Which of 10 films that contain strontium has an ionisation energy of 6.3 eV, within 0.1 eV? The ionisation energy is calculated with LDA in VASP, one candidate at a time. For each candidate, the band gap from previous calculations is given in the table below.

<table>
<tr><th>candidate</th><th>crystal structure</th><th>film</th><th>band gap (eV)</th></tr>
<tr><td>Sr2CaF6(11-20)</td><td>P-3m1</td><td>5.9 Å</td><td>5.50</td></tr>
<tr><td>Sr2HfTiO6(100)</td><td>I4/m</td><td>11.1 Å</td><td>3.03</td></tr>
<tr><td>SrF2(110)</td><td>fluorite</td><td>12.0 Å</td><td>5.76</td></tr>
<tr><td>SrCd2Sn3O9(0001)</td><td>–</td><td>15 Å, Sr at the surface</td><td>1.71</td></tr>
<tr><td>SrAgAs(11-20)</td><td>P6_3/mmc</td><td>8.9 Å</td><td>0.22</td></tr>
<tr><td>SrHfN2(11-20)</td><td>R-3m</td><td>8.2 Å</td><td>0.36</td></tr>
<tr><td>SrS(001)</td><td>–</td><td>9 Å, Sr at the surface</td><td>2.24</td></tr>
<tr><td>SrPb2S3(001)</td><td>–</td><td>9 Å, Pb at the surface</td><td>0.96</td></tr>
<tr><td>SrCa2S3(001)</td><td>–</td><td>9 Å, Ca at the surface</td><td>2.28</td></tr>
<tr><td>SrO(110)</td><td>rock salt</td><td>7.2 Å</td><td>1.96</td></tr>
</table>

Among films that contain strontium, those with a larger band gap have mostly had a higher ionisation energy in earlier results, and the search uses this as a guide.

1. For SrAgAs(11-20), the first candidate, the ionisation energy comes out as 3.9 eV.
2. This is below the target, so the next candidate has a larger band gap: Sr2HfTiO6(100), with a band gap of 3.03 eV. It gives 6.6 eV.
3. A straight line through the last two results puts the target at a band gap of about 2.72 eV. Of the remaining candidates, SrCa2S3(001) comes nearest (2.28 eV) and gives 5.3 eV.

Outcome of the screening: no match. Expected range of band gap, from the results and the search rule: 2.28 eV to 3.03 eV. Untried candidates in that range: none. Closest computed value: 6.6 eV, for Sr2HfTiO6(100).